For Si3N4 (P6_3/m), the aim was to find the strain along [1-100] under uniaxial stress at which the band gap reaches 4.160 eV, to within 0.009 eV. The calculations were made with PBEsol+D3(BJ) in VASP. Please keep in mind that the runs are restricted to -3, -2, -1 and 0 %.

The calculation at 0 %, the first of the series, gave 4.215 eV.

With the extreme setting of the first run giving too high a result, every remaining candidate lay on a single side of it. Of these, −1 % was tried next, and the calculation returned 4.163 eV. As this is within the tolerance, no further runs were needed. The search took two runs in total.